Adjusting share of Si replaced by Ge to reach a target band gap in Si5SnN8 (Pm)

Target for this search: a band gap of 2.45 eV for Si5SnN8 (Pm), within 0.07 eV, set by choosing the share of Si replaced by Ge. The runs are done with r2SCAN in the unnamed code. Runs are possible only at the following settings: 0, 40, 60, 80 and 100 %.

Starting at 40 %, the calculation gives 3.08 eV. Next comes 60 %, because the value is too high and one run alone does not tell which way to go. This gives 2.74 eV.

Using a straight line through the two latest results gives about 77 %, and the run at 80 %, the nearest setting, gives 2.41 eV. Here the result falls within the tolerance around the target 2.45 eV, and the search ends.